The aim is to find, among 10 crystals that contain nitrogen, one with an effective electron mass of 0.418 mₑ (tolerance 0.030 mₑ). Candidates are calculated one by one using r2SCAN in VASP.

Previous calculations supply the band gap of each candidate, shown in the table that follows.

\begin{tabular}{lr}
\hline
candidate & band gap (eV) \\
\hline
Y2Sc5GaN8 (C222) & 0.7 \\
ZnCN2 (I-42d) & 3.9 \\
Zn4PC4N7 (P1) & 3.0 \\
Zr2SN2 (P-3m1) & 0.9 \\
Sc4GaIn3N8 (Pm) & 1.5 \\
AlGaIn6N8 (Cm) & 0.7 \\
Hf3Ge3N8 (C2) & 2.2 \\
Ga3In2B3N8 (Pm) & 0.7 \\
YSc2AlN4 (R-3m) & 0.6 \\
In5BN6 (P31m) & 0.4 \\
\hline
\end{tabular}

The choice was guided by earlier results for crystals that contain nitrogen: where the band gap is larger, the effective electron mass is mostly larger as well.

The first candidate is Y2Sc5GaN8, with an effective electron mass of 0.283 mₑ. Too low. Moving to a larger band gap, the search takes Zr2SN2, at 0.9 eV, which returns 0.429 mₑ. This crystal is therefore the one sought, and the search ends here.